The aim here is to find the pressure at which CsReO4 (I4_1/amd) attains a change in volume per atom of -16.90 %, to within 0.60 %. The change in volume per atom is computed with PBEsol in VASP. Calculations are available only at the following settings: 2, 4, 6 and 8 GPa.

The first run, at 2 GPa, gives -8.45 %. With the extreme setting already giving too high a value, the search can only proceed in one direction. The next run therefore uses 4 GPa, and the value it gives is -13.43 %. The last two runs, joined by a straight line, point to roughly 5.4 GPa. At 6 GPa, the closest setting available, the value is -16.97 %. This meets the target of -16.90 % within the tolerance, which concludes the search after three runs.